# Tuning the volume per atom of Ti2O3 (P2_1/m) through the pressure

The aim is to find the pressure at which Ti2O3 (P2_1/m) has a volume per atom of 10.58 Å³, to within 0.03 Å³. The runs use PBEsol in the unnamed code. The choice is limited to -2, -1, 0, 0.3, 0.7, 1.5, 3, 5, 7.5 and 10 GPa. Settings in between can't be run.

The first run, at 0 GPa, gives 10.71 Å³. We are too high at the moment. Since pressure lowers the volume per atom, 1.5 GPa is the sensible next step. It comes out at 10.57 Å³. Good enough. The search is finished.